### KNaNb2O6 (R3m): finding the shear strain between [0001] and [1-100] that gives a chosen effective electron mass

At what shear strain between [0001] and [1-100] does the effective electron mass of KNaNb2O6 (R3m) reach 0.70 mₑ, within 0.01 mₑ? Calculations with PBE in GPAW answer this question. Only the settings 0, +1.2, +2.4 and +3.6 % can be computed.

Starting at +3.6 %, we obtain 0.64 mₑ. The opening run sat at one end of the range of settings. Its value is too low. This leaves only the settings on one side. The search continues with +1.2 %, which yields 0.78 mₑ. By a linear estimate, the target lies at about +2.6 %. The closest setting we can use is +2.4 %, which gives 0.70 mₑ. This lies within the tolerance. The search ends here.